To find which of 13 crystals of space group P4mm reaches a maximum zone-centre phonon frequency without LO shift of 672.16 cm⁻¹ (within 20.00 cm⁻¹), I calculated candidates one after the other using PBEsol in GPAW 26.7.0. I have listed the volume per atom for every candidate below, as known from earlier calculations.

| candidate | volume per atom (Å³) |
|---|---|
| TiAlCuAg | 14.77 |
| PbTiO3 | 12.63 |
| NaSr2SiI | 42.00 |
| NaLiCu2Se2 | 17.32 |
| NaSr2SiBr | 42.28 |
| SrMgTi2O6 | 12.12 |
| Pb2TeSe | 31.10 |
| Ba2TiPbO6 | 14.26 |
| Al4CoRh2Ru | 12.80 |
| NbAlCoRu | 13.64 |
| KNaAl2Ge2 | 23.48 |
| K2Mg2SbP | 27.70 |
| NaSr2SiCl | 41.96 |

Among crystals of space group P4mm, a larger volume per atom has mostly gone with a lower maximum zone-centre phonon frequency without LO shift in earlier results. That steered which candidate I picked next. NbAlCoRu came first and gave 380.89 cm⁻¹. Since the result was too low, I moved to a crystal with a smaller volume per atom, PbTiO3 (12.63 Å³), and got 660.10 cm⁻¹. This one fits, and the search ended after two runs.